A crystal is sought among 14 crystals that contain platinum whose density lies within 0.40 g/cm³ of 5.39 g/cm³. The candidates are calculated in turn with r2SCAN, run in GPAW 26.7.0.

The mean atomic mass of each candidate is known beforehand. The values are:

| candidate | mean atomic mass (u) |
|---|---|
| CoNiPt2Si4 (Pm) | 78 |
| Mg2Pt (P6_222) | 81 |
| AlNiAgPt (Pmmm) | 97 |
| NiPtRu2Si4 (Pm) | 71 |
| Al5CuPt (Cm) | 56 |
| Pt2Si (P-62m) | 139 |
| LaPt3B (P6/mmm) | 147 |
| LiMg2Pt (Heusler) | 63 |
| CuPt (R-3m) | 129 |
| Rb2PtC2 (P-3m1) | 78 |
| Ni2PdPtGe4 (Pm) | 89 |
| CoPtSi (P6_3/mmc) | 94 |
| PtW (Pmma) | 189 |
| Li2PtH4 (I4/mmm) | 30 |

For crystals that contain platinum, earlier results indicate that a higher mean atomic mass mostly goes with a higher density. The search uses this relation.

The first candidate is PtW. Its density comes out as 20.53 g/cm³. The result is above the target. The next candidate should have a lower mean atomic mass, and Al5CuPt (mean atomic mass 56 u) gives 6.12 g/cm³. The value is too high. Moving to a lower mean atomic mass, we calculate Li2PtH4, whose mean atomic mass is 30 u, and obtain 5.33 g/cm³. With a result this close to 5.39 g/cm³, this crystal is the one looked for, and the search is complete.